For BAsO4 (I-4), the task is to find the pressure at which the effective electron mass comes to 0.80 mₑ, give or take 0.01 mₑ. The runs were done with PBE in GPAW with local orbitals. For the crystal structures, a relaxation with another method, r2SCAN, was done first. Keep in mind that we can only run the calculations at 0, 3, 6 and 9 GPa, so the answer has to be one of those settings.

At 3 GPa, the starting point, the result is 0.73 mₑ. That is too low, and one run alone does not tell which way to go, so the second run is at 6 GPa. It gives 0.69 mₑ. A straight line through the last two runs reaches the target at about -2.2 GPa. The nearest setting available is 0 GPa, which gives 0.80 mₑ. This is close enough to the target of 0.80 mₑ, and the search ends after three runs.